## Finding the biaxial strain in the (001) plane that gives HgTe (zinc blende) a chosen volume per atom

Suppose we want the volume per atom of HgTe (zinc blende) to be 35.20 Å³, within 0.08 Å³. At which biaxial strain in the (001) plane does this happen? We find out through calculations with HSE06, run in VASP 6.6.1. Only -4.5, -3, -1.5 and 0 % are available as settings for the runs, and any answer must be chosen from among them.

A first run at 0 % gives us 35.43 Å³. Because the current value is too high, we need to push it the other way. Here a basic physical fact helps: stretching a crystal usually gives it more volume. Following it, we choose -3 % and obtain 34.63 Å³. From a linear estimate based on the latest two runs, the target should be reached at about -0.9 %. We choose -1.5 % as the nearest setting and obtain 35.05 Å³. The search stops at this point because the target 35.20 Å³ falls between the results of the neighbouring settings -1.5 % and 0 %, and both lie outside the tolerance. The closer one is -1.5 %, giving 35.05 Å³. Interpolating along a straight line between the two results places the target at about -0.9 %.